Our goal: tune the strain along [001] under uniaxial stress until the volume per atom of NaSi (C2/c) comes to 23.128 Å³, to within 0.030 Å³. Each run is a PBEsol calculation done in VASP 6.6.1. The list of possible settings is short: -2, -1, 0, +1 and +2 %. Nothing outside that list can be run.

First we try 0 %. The result is 23.008 Å³. Here the physics tells us where to go: stretching a crystal usually gives it more volume. Our value is too low, so we step to +1 % and get 23.134 Å³. That falls within the tolerance, so we are done. An interpolation between the runs suggests that exactly 23.128 Å³ is reached at about +0.95 %.